**A target shear modulus among crystals that contain indium**

Which of 10 crystals that contain indium has a shear modulus of 31.1 GPa, within 0.7 GPa, is determined by calculating the shear modulus for one candidate at a time with PET-OMat-S in UPET. The mean nearest-neighbour distance of each candidate is known from earlier calculations and is listed below.

| candidate | mean nearest-neighbour distance (Å) |
|---|---|
| In6SbAs4P (P3m1) | 2.671 |
| Ga3InSb2As2 (P3m1) | 2.600 |
| GaIn4Sb3As2 (Cm) | 2.675 |
| GaIn2P3 (P3m1) | 2.478 |
| VIn2CS (P-6m2) | 2.447 |
| Sc2GaIn2N5 (C2/m) | 2.224 |
| AlIn4BAs5P (Cm) | 2.428 |
| AlIn3BiAs3 (R3m) | 2.669 |
| NaLiIn2Se4 (C222_1) | 2.631 |
| Ga3InAs4 (P3m1) | 2.517 |

Earlier results for crystals that contain indium show that those with a larger mean nearest-neighbour distance mostly have a lower shear modulus. For crystals that contain indium, this is used to guide the choice.

For VIn2CS, the first candidate, a shear modulus of 22.8 GPa is obtained. With the result too low, AlIn4BAs5P is calculated next, as its mean nearest-neighbour distance of 2.428 Å is smaller. The value obtained is 30.7 GPa. This is the crystal that was looked for. The search is concluded after two runs.